Calculations with PBE in FLEUR MaX-R8.1 are used to find which of 11 crystals that contain tantalum has a maximum atomic spin moment of 0.83 μB, within 0.08 μB. They are made for one candidate at a time. The crystal structures had been relaxed beforehand with another method, PBEsol.

We begin from the density of states near the Fermi level of the candidates, available from earlier calculations and listed below.

```
candidate,structure,DOS within 0.2 eV of the Fermi level (states/eV per atom)
TaMnGa2,Cmmm,0.559
Ba2TaRuO6,P4/mmm,0.301
Ta2CrN3,P-62m,0.277
TaAl2Co,I4/mmm,0.985
TaMnB4,R3m,0.401
TaNb2VN4,P4/mmm,0.539
TaVS2,R-3m,1.024
Ta2Nb2CrN5,C2/m,0.400
TaMnC,I-4m2,0.587
TaVCo2,P4/mmm,0.952
TiTa2VGe4,P2/m,0.694
```

In earlier results for crystals that contain tantalum, the crystals whose density of states near the Fermi level is higher mostly have a maximum atomic spin moment that is smaller. This trend guides the choice.

The first candidate is Ta2CrN3, whose maximum atomic spin moment comes out as 1.48 μB. Too high. Following the rule of thumb, we choose TaNb2VN4, whose density of states near the Fermi level of 0.539 states/eV per atom is higher, and find 0.87 μB. Since the result is within the tolerance, the search has found its crystal.